Finding a crystal with a chosen density among crystals that contain zinc

The task is to find a crystal with a density of 6.215 g/cm³ among 10 crystals that contain zinc. A result within 0.060 g/cm³ counts. We run SevenNet-0 in SevenNet 0.13.0, one candidate at a time. Each candidate's mean atomic mass is known in advance. The table gives it:

\begin{tabular}{lr}
\hline
candidate & mean atomic mass (u) \\
\hline
ZnSb2O6 (P4\_2/mnm) & 44.99 \\
ZnCo3Si5 (P3m1) & 42.51 \\
ZnNiTe2 (P-3m1) & 94.82 \\
ZnCdCu2F8 (Cmme) & 38.07 \\
Zn4Te2SeS (C2/m) & 78.47 \\
Zn2CdHgS4 (P3m1) & 71.50 \\
MgZn3O4 (Pmc2\_1) & 35.56 \\
ZnSnO2 (P3m1) & 54.02 \\
NaZnHF2 (Pmmm) & 25.47 \\
Zn3CdSe4 (Pm) & 78.05 \\
\hline
\end{tabular}

For crystals that contain zinc, past results show a trend. When the mean atomic mass is higher, the density is mostly higher as well. We let this guide the search.

1. We begin with ZnCo3Si5. Its calculated density is 5.384 g/cm³.
2. With the result below the target, the search moved to ZnSnO2, whose mean atomic mass is higher at 54.02 u, and obtained 5.547 g/cm³.
3. To bring the value up, the next candidate has a higher mean atomic mass: Zn2CdHgS4 (71.50 u). The result is 5.096 g/cm³.
4. With Zn2CdHgS4, we got further from the target, not closer. The rule of thumb failed here. Other factors matter besides the mean atomic mass. The search continues. Since the value is too low, a crystal with a higher mean atomic mass is chosen next. This is ZnNiTe2, with 94.82 u, and it gives 7.585 g/cm³.
5. Fit a straight line to the last two points. The target falls at a mean atomic mass of roughly 81.98 u. We pick Zn4Te2SeS (78.47 u), the nearest one left. We get 6.188 g/cm³.

This crystal is the one we were looking for.